**A target minimum direct gap among crystals of space group Pm that contain oxygen**

Among 8 crystals of space group Pm that contain oxygen, the aim is to find a crystal with a minimum direct gap of 1.378 eV, within 0.030 eV. Each candidate is calculated in turn, using rVV10 in VASP 6.6.1. The table below gives the mean atomic mass of each candidate, which is available before the search begins.

| candidate | mean atomic mass (u) |
|---|---|
| MgGeSn2O4 | 49.79 |
| Au2C2SN2O | 61.75 |
| CrMoO6 | 30.49 |
| CdSn5O6 | 66.83 |
| Cu2C2SN2O | 28.40 |
| Na2C2SN2O | 18.26 |
| HfTiO6 | 40.29 |
| Ag2C2SN2O | 39.48 |

For crystals of space group Pm that contain oxygen, a higher mean atomic mass has mostly been found together with a smaller minimum direct gap in earlier results. The search uses this to decide which candidate to calculate next. For Ag2C2SN2O, the first crystal calculated, the minimum direct gap is 2.156 eV. With the last result too high, Au2C2SN2O is chosen next for its higher mean atomic mass of 61.75 u. Its calculation gives 1.771 eV. This is too high, so the next candidate should have a higher mean atomic mass. The choice is CdSn5O6, whose mean atomic mass is 66.83 u, and it gives 1.373 eV. At 1.373 eV, the value for CdSn5O6 satisfies the target of 1.378 eV, so the search stops here after three runs.